The task is to find, among 8 crystals of space group Pca2_1, one with a minimum direct gap of 1.51 eV ± 0.10 eV. Candidates are calculated one by one with PBEsol in Quantum ESPRESSO 7.5. The candidates and their known mean atomic mass are as follows:

| candidate | mean atomic mass (u) |
|---|---|
| InAlN2 | 42.5 |
| ZrS2 | 51.8 |
| ZnSnO3 | 46.4 |
| LiGeNO | 27.4 |
| AlBN2 | 16.5 |
| LiSiNO | 16.3 |
| LiSnNO | 38.9 |
| IrSbSe | 131.0 |

Earlier results on crystals of space group Pca2_1 give a trend. Where the mean atomic mass is higher, the minimum direct gap is mostly smaller. The choice of candidate follows it.

ZrS2 goes first and gives 1.11 eV.

The result lies below the target. Next is InAlN2, with a lower mean atomic mass of 42.5 u. It gives 1.55 eV.

InAlN2 meets the target with 1.55 eV. That took two runs.